The question is at which biaxial strain in the (001) plane the density of NaMgF3 (Pnma) reaches 3.03 g/cm³, within 0.01 g/cm³. I answer it with r2SCAN calculations in the unnamed plane-wave code. I can run the calculation at 0, +0.75, +1.5 and +2.25 % and at no other setting.

The first run, at 0 %, gives 3.12 g/cm³. The value so far is too high. Since stretching a crystal usually lowers its density, I moved to +0.75 %, which gave 3.09 g/cm³. From the last two runs, a linear estimate points to about +2.25 %, so I chose +2.25 % as the nearest available setting. It gives 3.03 g/cm³. The run at +2.25 % gives 3.03 g/cm³ and meets the target. In total I needed three runs.